Finding the biaxial strain in the (0001) plane at which Zr3Hf2N5 (R-3m) reaches a set mean nearest-neighbour distance

At which biaxial strain in the (0001) plane does the mean nearest-neighbour distance of Zr3Hf2N5 (R-3m) come to 2.257 Å? The tolerance is 0.002 Å. Runs are done with PET-MAD-S 1.6 in UPET 0.3.1. The available settings are -3, -1.5, 0, +1.5 and +3 %. No others can be run.

Starting point: +1.5 %. Result: 2.283 Å. The value so far is too high. It is known that stretching a crystal usually moves its atoms apart. So the next setting is -1.5 %. It gives 2.258 Å. This is close enough. The search is complete after two runs.